Searching among crystals that contain gallium for a given minimum direct gap

Among 12 crystals that contain gallium, we seek one whose minimum direct gap is 1.62 eV, to within 0.06 eV. Each candidate is calculated in turn with PBEsol+D3(BJ), using GPAW 26.7.0. Before these calculations, the structures were relaxed with a different method, r2SCAN. We have at our disposal the mean atomic mass of each candidate, listed in the table below.

| candidate | mean atomic mass (u) |
|---|---|
| AlGa3P4 (Cm) | 45.0 |
| Al2Ga2InAs5 (Cm) | 68.3 |
| Al2Ga2InN5 (Cm) | 37.8 |
| AlGaInN3 (P2_1) | 42.3 |
| GaSb3N4 (P3m1) | 61.4 |
| Al3GaSb2As2 (Pm) | 68.0 |
| GaCd2AgS4 (Pmn2_1) | 66.3 |
| AlGa2As2P (Imm2) | 57.9 |
| Al2Ga2InSb5 (Cm) | 91.7 |
| Ga2InAs2P (Imm2) | 72.5 |
| Al2Ga2InP5 (Cm) | 46.3 |
| Zn2GaAgSe4 (I-42m) | 78.0 |

Since earlier results for crystals that contain gallium show that a higher mean atomic mass mostly accompanies a smaller minimum direct gap, we let the mean atomic mass guide the choice.

We begin with Zn2GaAgSe4, for which the calculation gives 0.66 eV.

Since the value is too low, the next candidate should have a lower mean atomic mass. We choose AlGa3P4 (45.0 u), which gives 1.76 eV.

From a linear estimate based on the last two results, the target should lie at a mean atomic mass of about 49.2 u. The nearest candidate left is Al2Ga2InP5 (46.3 u), which gives 1.75 eV.

This is too high, so a crystal with a higher mean atomic mass is taken next: AlGa2As2P, with a mean atomic mass of 57.9 u. It gives 1.31 eV.

Let us summarize the search. Following its rule and the results gathered, one expects the desired crystal to have a mean atomic mass no lower than 46.3 u and no higher than 57.9 u. Inspection of the remaining candidates shows that none has a mean atomic mass in this interval, so the search yields no crystal. For comparison, Al2Ga2InP5 gave the closest value, 1.75 eV, over the four runs carried out.